## Matching a target minimum direct gap among crystals that contain lithium

Among 13 crystals that contain lithium, a crystal with a minimum direct gap of 1.042 eV, within 0.100 eV, was sought. Candidates were calculated one after another with PBE in PySCF 2.15.1. The crystal structures had been relaxed beforehand with PBEsol.

The mean atomic mass was already known for every candidate, as listed below.

\begin{tabular}{lr}
\hline
candidate & mean atomic mass (u) \\
\hline
KLiSe2 (P6\_3/mmc) & 51.00 \\
LiBr (rock salt) & 43.42 \\
Li5PS4Cl2 (Amm2) & 22.07 \\
Li3Sb (Fm-3m) & 35.65 \\
CsLiTa2O6 (Fm-3m) & 59.77 \\
Li2CuSb (F-43m) & 49.80 \\
Li2AgSb (F-43m) & 60.88 \\
LiSbSe2 (P3m1) & 71.66 \\
Li3P (Fm-3m) & 12.95 \\
KLiTa2O6 (R32) & 50.39 \\
Li6Br3N (Fm-3m) & 29.54 \\
Li2TaNbO6 (I4mm) & 38.37 \\
LiS (P6\_3/mmc) & 19.50 \\
\hline
\end{tabular}

For crystals that contain lithium, earlier results showed that the minimum direct gap was mostly smaller where the mean atomic mass was higher. The search made use of this.

Calculation began with Li2TaNbO6, whose minimum direct gap came out at 1.952 eV. The value lay above the target. Li2CuSb, with a higher mean atomic mass of 49.80 u, was calculated next and gave 1.071 eV. This crystal met the tolerance, and the search stopped after two runs.